Task: find the share of In replaced by Al at which YSc4In3N8 (Pm) has a density of 4.519 g/cm³ ± 0.080 g/cm³, using PBEsol in VASP 6.6.1. Calculations are limited to the settings 0, 33.3, 66.7 and 100 %.

A first calculation at 0 % yields 6.209 g/cm³.

The first run used an end setting of the range and its result was too high, so only settings on one side remain. The next is 33.3 %, which gives 5.698 g/cm³.

The step was in the right direction but fell short. Continuing to 100 % gives 4.526 g/cm³.

The result is close enough to 4.519 g/cm³, and the search ends here.